For Si7C (Amm2) I look for the biaxial strain in the (001) plane at which the volume per atom comes to 16.500 Å³, within 0.030 Å³, using Tersoff calculations in LAMMPS 22 Jul 2025. The runs I have available cover -3.6, -2.4, -1.2 and 0 % and nothing in between.

The first run, at −1.2 %, gives 16.738 Å³. The current result is too high. I use the fact that stretching a crystal usually gives it more volume, so −3.6 % is the natural next step. It gives 16.275 Å³. Drawing a straight line through the last two results, I expect the target near −2.4 %. I take the closest available setting, −2.4 %, and get 16.505 Å³. That meets the target 16.500 Å³ within the tolerance, and I stop.

All the runs I went through are set out below in the order in which they were done.

| strain (%) | volume per atom (Å³) |
|---|---|
| −1.2 | 16.738 |
| −3.6 | 16.275 |
| −2.4 | 16.505 |